Which of 11 crystals of space group R-3m has a mean nearest-neighbour distance of 2.422 Å, within 0.040 Å? We calculate the mean nearest-neighbour distance candidate by candidate with rev-vdW-DF2 in VASP.

We start from the mean atomic mass, which is known for all candidates:

```
candidate   mean atomic mass (u)
Zn3CdCl8                      49
Bi4Te5Se                     155
GeBi2Te2S2                   116
VSeS                          54
IN2O                          43
CuO2                          32
KScO2                         29
ZrNCl                         47
Bi2Te2Se                     150
SnSe2                         92
CuS2                          43
```

Earlier results indicate that, among crystals of space group R-3m, the mean nearest-neighbour distance is mostly larger when the mean atomic mass is higher. We let this guide the search.

The search opens with Bi4Te5Se. Its mean nearest-neighbour distance is 3.100 Å.

Since the result is too high, we go to a lower mean atomic mass: SnSe2, at 92 u, gives 2.745 Å.

The last two results define a line that meets the target at a mean atomic mass of roughly 35 u. We choose CuO2, with 32 u, and get 1.940 Å.

Drawing a straight line through the last two results, we expect the target at a mean atomic mass of about 68 u. The nearest candidate left is VSeS (54 u), which yields 2.413 Å.

This crystal matches the target of 2.422 Å, and the search stops after four runs.